**Locating, among crystals of space group P1, a crystal of given formation energy**

Among 13 crystals of space group P1, I looked for one with a formation energy of -1.256 eV/atom within 0.100 eV/atom, calculating the formation energy with PBEsol in VASP 6.6.1 for one candidate at a time.

The following table gives the previously calculated mean nearest-neighbour distance for each candidate.

<table>
<tr><th>candidate</th><th>mean nearest-neighbour distance (Å)</th></tr>
<tr><td>Al3GaIn4As4P4</td><td>2.4446</td></tr>
<tr><td>K4ZnCd3O6</td><td>2.2345</td></tr>
<tr><td>TaNbSb2</td><td>2.7710</td></tr>
<tr><td>InCuSeS</td><td>2.3562</td></tr>
<tr><td>Cd2GeSnP4</td><td>2.3979</td></tr>
<tr><td>AlInPO5</td><td>1.6862</td></tr>
<tr><td>Na8GeSnO6</td><td>2.1226</td></tr>
<tr><td>AlBP2</td><td>2.0766</td></tr>
<tr><td>ZrNb2Si3O12</td><td>1.6925</td></tr>
<tr><td>Al4In2WO12</td><td>1.8821</td></tr>
<tr><td>Zn2CdSe2S</td><td>2.4075</td></tr>
<tr><td>Ga4In2As3P3</td><td>2.4140</td></tr>
<tr><td>SiSn3</td><td>2.6146</td></tr>
</table>

For crystals of space group P1, previous results indicate that the formation energy is mostly higher when the mean nearest-neighbour distance is larger. This guided my selection.

I started the search with ZrNb2Si3O12, whose formation energy came out as -2.755 eV/atom. The result lies below the target, which calls for a larger mean nearest-neighbour distance. I took Na8GeSnO6, at 2.1226 Å, and its calculation gave -1.459 eV/atom. A linear estimate from the last two results places the target near a mean nearest-neighbour distance of 2.1900 Å. The nearest remaining candidate is K4ZnCd3O6, with 2.2345 Å, which gave -1.228 eV/atom. The crystal thus meets the criterion, and the search was complete after three runs.